Among 8 crystals of space group R-3m, one with a maximum zone-centre phonon frequency without LO shift of 242 cm⁻¹, within 7 cm⁻¹, is to be found. Candidates are calculated one at a time with revPBE in SIESTA. The candidates and their mean nearest-neighbour distance, taken from earlier calculations:

<table>
<tr><th>candidate</th><th>mean nearest-neighbour distance (Å)</th></tr>
<tr><td>SrHfP2</td><td>2.78</td></tr>
<tr><td>NaBiS2</td><td>2.92</td></tr>
<tr><td>TlBiS2</td><td>3.00</td></tr>
<tr><td>CsNaF2</td><td>2.67</td></tr>
<tr><td>KBiS2</td><td>3.00</td></tr>
<tr><td>Al4C3</td><td>1.98</td></tr>
<tr><td>Ca2N</td><td>2.44</td></tr>
<tr><td>CdPbSe2</td><td>2.98</td></tr>
</table>

Earlier results for crystals of space group R-3m show that those with a larger mean nearest-neighbour distance mostly have a lower maximum zone-centre phonon frequency without LO shift. This was used to guide the choice.

1. A first calculation, for Al4C3, gives 845 cm⁻¹.
2. Above target, so the next candidate has a larger mean nearest-neighbour distance: CdPbSe2 at 2.98 Å, giving 143 cm⁻¹.
3. A linear estimate from the last two results places the target near a mean nearest-neighbour distance of 2.84 Å. The closest remaining candidate, SrHfP2 at 2.78 Å, gives 318 cm⁻¹.
4. From a straight line through the two latest results, a mean nearest-neighbour distance of about 2.87 Å is expected to meet the target. NaBiS2, with 2.92 Å, is nearest among the remaining ones. Result: 242 cm⁻¹.

The target of 242 cm⁻¹ is met by this crystal. The search is complete after four runs.